### The density of Pt (hcp) as the strain along [0001] under uniaxial stress is varied

We want to know the strain along [0001] under uniaxial stress for which the density of Pt (hcp) comes to 20.77 g/cm³ within 0.01 g/cm³. Calculations with PBE, carried out in Quantum ESPRESSO, will tell us. Only -1.5, -0.75, 0, +0.75 and +1.5 % are available as settings for the runs, and any answer must be chosen from among them.

At 0 %, where we start, the calculation gives 20.65 g/cm³.

Since the value is too low and stretching a crystal usually lowers its density, there is no need to test settings on the other side. The next run, at −1.5 %, produces 20.77 g/cm³. Since the value now falls within the tolerance, no further runs are needed, and the search finishes after two runs.